Finding the biaxial strain in the (0001) plane that gives Al2InN3 (P-3m1) the wanted minimum direct gap

At what biaxial strain in the (0001) plane does the minimum direct gap of Al2InN3 (P-3m1) come to 2.354 eV, within 0.020 eV? This is settled by calculations with GPAW 26.7.0 using PBE. In practice this question can only be addressed at -2, -1, 0, +1 and +2 %, since these are the only settings at which runs are possible.

Starting at 0 %, one obtains 2.691 eV. Being too high, the value calls for a second run to find the direction, and at −1 % this yields 2.757 eV. Reversing direction after a step the wrong way, the search continues at +1 % and obtains 2.557 eV. The last two results, joined by a straight line, point to a setting of about +3.0 %. The nearest one, +2 %, gives 2.342 eV. This lies within the tolerance, and the search ended there.